One candidate at a time, PET-OMat-S+D3(BJ) calculations in UPET 0.3.1 give the mean nearest-neighbour distance of 10 crystals of space group R3 that contain oxygen, with the aim of reaching 1.9122 Å within 0.0070 Å.

The mean atomic mass of each candidate is already known and is listed below.

| candidate | mean atomic mass (u) |
|---|---|
| Li2ZrSO6 | 23 |
| Li2ZrWO6 | 38 |
| ScGaIn2O6 | 44 |
| InNi2SbO6 | 45 |
| Li2ZrTeO6 | 33 |
| Li2ZrSeO6 | 28 |
| AlInSn2O6 | 48 |
| Li7NbO6 | 17 |
| TiZn2SnO6 | 39 |
| GaIn3O6 | 51 |

For crystals of space group R3 that contain oxygen, earlier results indicate that the mean atomic mass and the mean nearest-neighbour distance tend to rise together: a higher mean atomic mass mostly means a larger mean nearest-neighbour distance. The choice of candidates follows this.

The first result is that of TiZn2SnO6: 1.9624 Å. With the value too high, a candidate with a lower mean atomic mass follows. Li2ZrTeO6, whose mean atomic mass is 33 u, gives 1.9577 Å. The result is too high. Turning to a lower mean atomic mass, the next candidate is Li2ZrSeO6 (28 u), which gives 1.8714 Å. The search stops without a match. Based on the values obtained so far, a suitable crystal would need a mean atomic mass from 28 u to 33 u, and no remaining candidate has one in that range. Of the crystals computed, Li2ZrSeO6 came nearest, with 1.8714 Å.